## Finding the pressure at which TaVSiC (R3m) reaches a target mean nearest-neighbour distance

Here is how I found the pressure at which TaVSiC (R3m) has a mean nearest-neighbour distance of 2.21 Å, to within 0.01 Å. All runs were done with PBE in VASP. The settings open to us are 0, 5, 10 and 15 GPa, and no other values can be run.

At 0 GPa, the first calculation came out at 2.23 Å. Since the value was too high and pressure usually brings the atoms closer together, the sensible next step was 10 GPa. It gave 2.19 Å. On a straight line through the previous two points the target falls at about 5.0 GPa. Taking the nearest setting, 5 GPa, gave 2.21 Å. Since this lies within the tolerance, the search was complete after three runs.